Which shear strain between [100] and [010] gives Al6Sb3As2P (Cm) a minimum direct gap of 0.413 eV? The tolerance is 0.007 eV. Runs with PBE+D3(BJ) in GPAW settle this. The crystal structures had been relaxed beforehand with PBEsol. The permitted settings are 0, +0.75, +1.5 and +2.25 %. Runs at other settings are not possible.

At +2.25 % the result is 0.365 eV.
The first setting tried was the outermost one available. The value it produced was too low. Only one direction is left open. The next run uses +0.75 % and returns 0.433 eV.
A straight line through the two latest points reaches the target at roughly +1.19 %. The setting +1.5 % comes closest. The run there gives 0.400 eV.
The results for +0.75 % and +1.5 % straddle 0.413 eV. The two settings are neighbours, so no setting lies between them. Neither result is close enough. The closest setting is +1.5 %, with a value of 0.400 eV. The target would be reached at about +1.20 % on a straight line.